The aim is to find, among 10 crystals that contain chromium, a crystal with a Debye temperature of 338.2 K, allowing 6.0 K. Calculations with MACE-MPA-0 in MACE are done for one candidate after another. Each candidate's mean nearest-neighbour distance is known from earlier calculations. These values are shown below.

```
candidate	structure	mean nearest-neighbour distance (Å)
Cr2AlSi	P6_3/mmc	2.511
NbCrSiC	Pmm2	2.223
TaNbCr2O8	Imm2	1.972
CrFeCoNi	Pmm2	2.471
CrInO3	Pna2_1	2.046
Li2NbCr3O8	R-3m	2.011
CrNiPdPt	P2/m	2.667
Nb3CrN4	C2/m	2.135
CrCoAs2	Pmc2_1	2.383
HfCrC2	P4/mmm	2.197
```

Among crystals that contain chromium, a larger mean nearest-neighbour distance has mostly gone together with a lower Debye temperature in earlier results, and the search makes use of this.

A first calculation on TaNbCr2O8 yields 553.5 K. Being above the target, this result leads us to Cr2AlSi, which has a larger mean nearest-neighbour distance of 2.511 Å. The calculation returns 423.5 K. As the value is too high, the next candidate should have a larger mean nearest-neighbour distance. For CrNiPdPt, with 2.667 Å, the calculation gives 340.6 K. This crystal is therefore the one being looked for, and the search stops.